### A target change in volume per atom among point defects in crystals that contain tellurium

Which of these 12 point defects in crystals that contain tellurium has a change in volume per atom of 0.55 %, give or take 0.09 %? We go through them one by one, computing the change in volume per atom with SevenNet-0+D3(BJ) in SevenNet. To start with, this is the distance to the site's neighbours of each candidate from earlier calculations:

```
candidate	crystal structure	defect	mean distance to neighbours (Å)
InCuTe2	I-42d	Sb-doped, cell of 32 atoms	2.6586
Mo4TeSe4S3	Pm	P-doped, cell of 24 atoms	2.4402
GaIn3Te2Se2	P3m1	Cl-doped, cell of 32 atoms	2.6937
In4TeSe2S	P3m1	Bi-doped, cell of 32 atoms	2.9115
Ga2TeSe	P-6m2	P-doped, cell of 32 atoms	2.3527
In2CuAgTe2Se2	C2	Sb-doped, cell of 32 atoms	2.6869
ZnCdTe2	P3m1	Li-doped, cell of 36 atoms	2.6657
MgCd2HgTe4	Cm	25% Cu	2.5741
In2TeSe	P-6m2	12.5% As	2.6249
Mg2Zn4Te3S3	P3m1	Cl-doped, cell of 36 atoms	2.6668
ZnCdTeSe	P3m1	Bi-doped, cell of 36 atoms	2.7014
Cd3HgTe2Se2	Pmm2	12.5% As, −1% biaxial strain in the (001) plane	2.5708
```

What guides the choice is a trend in earlier results for point defects in crystals that contain tellurium: where the distance to the site's neighbours is larger, the change in volume per atom is mostly larger too. The first calculation is for Cd3HgTe2Se2 with 12.5% As, and the result is -0.94 %. We're below the target, so we pick Cl-doped GaIn3Te2Se2, whose distance to the site's neighbours of 2.6937 Å is larger. That gives 0.53 %. That settles it: this crystal is the one we were looking for.